At which biaxial strain in the (001) plane does the volume per atom of Ba2HfTiO6 (P4/mmm) reach 13.074 Å³, within 0.010 Å³? This question is answered by calculations with PET-OMAD-S+D3(BJ) in UPET 0.3.1. Each run must use one of the following settings: -0.5, 0, +0.5 and +1 %.

Starting at +1 %, the value comes out as 13.359 Å³. Because the current value is too high and stretching a crystal usually gives it more volume, the setting is moved accordingly. The run at 0 % gives 13.168 Å³. A linear estimate from the last two runs places the target near −0.49 %. We therefore run at −0.5 %, the closest setting available, and obtain 13.074 Å³. With this value the target of 13.074 Å³ is met within the tolerance, and the search is finished.